WMo2N3 (P-6m2): the biaxial strain in the (11-20) plane that gives a density of 11.673 g/cm³ within 0.030 g/cm³ is sought. Each run uses r2SCAN in VASP. The available settings are -2, -1, 0, +1 and +2 %, and no others can be run.

Run 1: +1 %, result 11.368 g/cm³. As stretching a crystal usually lowers its density, a value that is too low calls for a step toward 0 %. That run gives 11.510 g/cm³. A straight line through the last two runs reaches the target near −1.1 %. Nearest available setting −1 % gives 11.656 g/cm³. Close enough to the target of 11.673 g/cm³. Search finished.